### Finding the strain along [0001] under uniaxial stress that gives Sc2GaInO6 (R3) a chosen band gap

The question is which strain along [0001] under uniaxial stress gives Sc2GaInO6 (R3) a band gap of 5.005 eV, with a tolerance of 0.006 eV. Runs with HSE06 in VASP 6.6.1 settle it. The geometries rest on PBEsol, with which we relax each crystal before the calculations reported here. Our calculations admit no settings other than -3, -2, -1 and 0 %.

The first run, at 0 %, gives 5.033 eV.

An extreme setting starts the search, and its result exceeds the target. This leaves candidates on one side only. Among them, -1 % comes next and gives 5.006 eV. This meets the target 5.005 eV within the tolerance and ends the search after two runs.